Sought: the strain along [0001] under uniaxial stress that gives ZnCu6Ge (P-6m2) a density of 8.962 g/cm³, within 0.005 g/cm³. All runs were made with PET-OMAD-S in UPET 0.3.1. No settings other than -1, 0, +1 and +2 % were considered in the calculations.

The first run, at 0 %, gives 8.999 g/cm³.

The next run used +2 %, which gave 8.927 g/cm³. This setting was chosen on the side indicated by physics, since stretching a crystal usually lowers its density and the preceding value was too high.

A linear estimate through the last two results gives about +1.0 %. The closest available setting, +1 %, is used next and yields 8.963 g/cm³.

The target 8.962 g/cm³ is thereby reached within the tolerance, and no further runs were made.